Which of 9 crystals of space group P4/mmm has a linear thermal expansion coefficient at 300 K of 19.0 ×10⁻⁶/K, within 0.5 ×10⁻⁶/K? The linear thermal expansion coefficient at 300 K is calculated with PBEsol in VASP 6.6.1, one candidate at a time. The following table lists the Debye temperature of each candidate, taken from earlier calculations.

<table>
<tr><th>candidate</th><th>elastic Debye temperature (K)</th></tr>
<tr><td>Ag2BrCl</td><td>147.53</td></tr>
<tr><td>PtRu</td><td>427.03</td></tr>
<tr><td>Zr2CN</td><td>721.16</td></tr>
<tr><td>TiAl</td><td>567.07</td></tr>
<tr><td>NiIrSi4</td><td>375.77</td></tr>
<tr><td>Ti2BeRu</td><td>518.43</td></tr>
<tr><td>VWSi4</td><td>678.95</td></tr>
<tr><td>La2SeS</td><td>282.99</td></tr>
<tr><td>Sr2TeS</td><td>256.30</td></tr>
</table>

Since earlier results for crystals of space group P4/mmm show that those with a higher Debye temperature mostly have a smaller linear thermal expansion coefficient at 300 K, the Debye temperature of each candidate offered a guide to where its linear thermal expansion coefficient at 300 K would lie.

The search starts with TiAl, which gives a linear thermal expansion coefficient at 300 K of 9.2 ×10⁻⁶/K.

This is too low, so a crystal with a lower Debye temperature is next: La2SeS, whose Debye temperature is 282.99 K. It gives 10.4 ×10⁻⁶/K.

With the value too low, a candidate with a lower Debye temperature follows. Ag2BrCl, whose Debye temperature is 147.53 K, gives 29.7 ×10⁻⁶/K.

The last two results, joined by a straight line, point to a Debye temperature of about 222.63 K. Running Sr2TeS (256.30 K), the nearest remaining, gives 19.3 ×10⁻⁶/K.

This is the crystal sought, since its result meets the target of 19.0 ×10⁻⁶/K.